### Which biaxial strain in the (001) plane brings Si5GeC4 (I-4) to the target volume per atom?

This part looks for the biaxial strain in the (001) plane that gives Si5GeC4 (I-4) a volume per atom of 12.14 Å³, within 0.02 Å³. All runs use rev-vdW-DF2 in CP2K 2026.2. We can only run the calculation at -1, -0.5, 0, +0.5 and +1 %.

We start at 0 %, which gives 12.22 Å³. With the value too high at this point, the physics helps: stretching a crystal usually gives it more volume. Following that, the next setting is -0.5 %, which gave 12.13 Å³.

That is within the tolerance, so the search stops here. To hit 12.14 Å³ exactly, interpolation between the runs points to about -0.444 %.